A search over crystals of three elements for a set formation energy

We have 8 crystals of three elements. We look for one with a formation energy of -1.612 eV/atom, within 0.100 eV/atom. Each candidate is calculated separately with PBEsol, using CP2K 2026.2. We already know the mean nearest-neighbour distance of every candidate from earlier calculations. The values are as follows.

| candidate | structure | mean nearest-neighbour distance (Å) |
|---|---|---|
| WSbO4 | I4_1/a | 1.9284 |
| TaNbO5 | I4mm | 1.8995 |
| TaSiGe2 | P3m1 | 2.4665 |
| HfWO5 | Pm | 1.8820 |
| MoSnSe4 | Imma | 2.5795 |
| SrPbO3 | cubic perovskite | 2.3279 |
| Ga2AsP | R3m | 2.3929 |
| MgAlMo4 | C2/m | 2.6706 |

What do earlier results tell us? For crystals of three elements, the formation energy is mostly higher when the mean nearest-neighbour distance is larger. We pick candidates with this in mind.

First we calculate Ga2AsP. This gives -0.352 eV/atom. The value is above the target. The next candidate should have a smaller mean nearest-neighbour distance. We take WSbO4, whose mean nearest-neighbour distance is 1.9284 Å. The result is -1.570 eV/atom. This crystal meets the target of -1.612 eV/atom. We stop after two runs.